Biaxial strain in the (0001) plane needed for a target mean nearest-neighbour distance in GaIn3Se3S (P3m1)

At which biaxial strain in the (0001) plane does GaIn3Se3S (P3m1) have a mean nearest-neighbour distance of 2.565 Å, within 0.002 Å? To be answered by PBE+D3(BJ) calculations in Quantum ESPRESSO 7.5. Runs are available only at -2, -1, 0, +1 and +2 %.

At 0 %: 2.582 Å. The result is too high, and stretching a crystal usually moves its atoms apart. That points to -2 %, which was run next and gives 2.565 Å. That meets the tolerance. No further runs needed.